# MoS2 (single layer): electron affinity against strain along the line at right angles to a shortest lattice vector under uniaxial stress

Runs with PBE in VASP are used to find the strain along the line at right angles to a shortest lattice vector under uniaxial stress at which MoS2 (single layer) reaches an electron affinity of 4.247 eV. A deviation of up to 0.010 eV is accepted. Calculations can be done for -1.6, -0.8, 0, +0.8 and +1.6 % and for no other setting.

The search begins with a run at +0.8 %, which gives 4.295 eV.

The value is too high. With one point the direction is unclear. At 0 %, the second run gives 4.246 eV.

This result meets the target. The search stops after two runs.

By interpolation, the value would be exactly 4.247 eV at about +0.016 %.